**Selection of crystals of space group P3m1 that contain antimony with a given elastic constant C12**

This section looks for an elastic constant C12 of 34.1 GPa, to within 1.0 GPa, among 13 crystals of space group P3m1 that contain antimony. The elastic constant C12 of each candidate is computed separately with PET-OMat-S+D3(BJ) in UPET 0.3.1.

For each candidate, the mean nearest-neighbour distance from earlier calculations is given in the table.

| candidate | mean nearest-neighbour distance (Å) |
|---|---|
| Al4Ga2Sb4AsP | 2.5316 |
| NaLi5Sb2 | 2.7126 |
| Ga4B2Sb3As3 | 2.3866 |
| AlInSbAs | 2.6111 |
| Al2GaSbP2 | 2.4042 |
| Ca2SbI | 3.0742 |
| Al2GaSb2P | 2.5060 |
| Bi5SbTe7Se2 | 3.0480 |
| AlGa2In3Sb6 | 2.7181 |
| B2SbAs | 2.1214 |
| InBSbP | 2.1914 |
| BiSbS2 | 2.7809 |
| BiSbSe2 | 2.8893 |

Among crystals of space group P3m1 that contain antimony, a larger mean nearest-neighbour distance has mostly gone with a lower elastic constant C12 in earlier results, and the search uses this as a guide.

1. The search begins with AlInSbAs. Its elastic constant C12 is 40.6 GPa.
2. Above the target, the search moves to a larger mean nearest-neighbour distance and takes BiSbS2 (2.7809 Å). This gives 30.1 GPa.
3. Joining the last two results by a straight line gives about 2.7162 Å as the mean nearest-neighbour distance for the target. AlGa2In3Sb6, with 2.7181 Å, is nearest among those left and gives 34.0 GPa.

This result lies within the tolerance, so this crystal is the one looked for.